**A target shear modulus among crystals that contain titanium**

We look for a shear modulus of 58 GPa, within 5 GPa, among 9 crystals that contain titanium. One crystal is calculated at a time. The method is PET-OMAD-S, and the program is UPET 0.3.1. Earlier calculations give the mean nearest-neighbour distance for every candidate. They are listed here.

```
candidate           mean nearest-neighbour distance (Å)
Ti2VCN2 (Imm2)                                     2.06
TiTaNbCN2 (Pm)                                     2.09
TiO2 (rutile)                                      1.94
TiNb7N8 (Cmmm)                                     2.15
TiTaC (Imma)                                       2.12
ScTiCN (R3m)                                       2.16
Ti2SiGe (Pmmm)                                     2.62
Ti7TaSi8 (Pmmm)                                    2.60
Ti2TaPd3Ge3 (Amm2)                                 2.54
```

Among crystals that contain titanium, a larger mean nearest-neighbour distance usually goes with a lower shear modulus. The search uses this to pick the next candidate.

The search starts with Ti2VCN2. The result is 169 GPa. The value exceeds the target. The search moves to a larger mean nearest-neighbour distance. Ti2SiGe has 2.62 Å and gives 38 GPa. By a straight line through the last two results, the target lies near a mean nearest-neighbour distance of 2.53 Å. The next candidate is Ti2TaPd3Ge3, with 2.54 Å. It gives 62 GPa. The search is complete after three runs. This crystal meets the target.